At which biaxial strain in the (0001) plane does NbWTeS3 (P3m1) reach a volume per atom of 18.357 Å³, within 0.040 Å³? I worked this out with PBE+D3(BJ) calculations in VASP 6.6.1. Only -3, -2, -1 and 0 % are available as settings for these runs.

The first run, at −2 %, gave 18.649 Å³. With the current value too high, and given that stretching a crystal usually gives it more volume, the sensible next step was −3 %. It produced 18.381 Å³. That was close enough, so the search ended after two runs.